# Locating a crystal with a specified elastic constant C11 among crystals of space group P4_2/mmc

Among 11 crystals of space group P4_2/mmc, a crystal with an elastic constant C11 of 107.6 GPa, within 4.0 GPa, was sought. Candidates were calculated one after another with PET-OMat-S in UPET. Values of the mean nearest-neighbour distance for all candidates came from earlier calculations and are shown below.

| candidate | mean nearest-neighbour distance (Å) |
|---|---|
| PdSe | 2.47 |
| LiCuS | 2.41 |
| NiSe | 2.33 |
| PdS | 2.34 |
| CuO | 1.95 |
| PtS | 2.33 |
| PdO | 2.05 |
| NiS | 2.20 |
| SnSe | 2.84 |
| InAuPd2 | 2.81 |
| MgAuPd2 | 2.74 |

Among crystals of space group P4_2/mmc, earlier results had shown that a larger mean nearest-neighbour distance was mostly accompanied by a lower elastic constant C11. I used this to choose the next candidate. For the first candidate, CuO, the calculation gave an elastic constant C11 of 206.8 GPa. As the result lay above the target, PdSe was taken next for its larger mean nearest-neighbour distance of 2.47 Å, and it gave 97.8 GPa. Based on a linear estimate from the last two results, the target corresponded to a mean nearest-neighbour distance of about 2.42 Å. Next came LiCuS, the nearest remaining candidate (2.41 Å), which gave 110.3 GPa. This crystal met the target within the tolerance, which concluded the search after three runs.